The aim here is to find the strain along [11-20] under uniaxial stress at which ScGaN2 (R-3m) has a density of 5.504 g/cm³, give or take 0.006 g/cm³, using calculations with SevenNet-l3i5 in SevenNet 0.13.0. The choice is limited, as the calculations can be carried out only at -3, -1.5, 0, +1.5 and +3 %.

We begin at 0 %, which yields 5.530 g/cm³.

So far the value is too high. Since stretching a crystal usually lowers its density, the next setting to try is +1.5 %, which gives 5.502 g/cm³.

The result is within the tolerance, so the search finishes after two runs.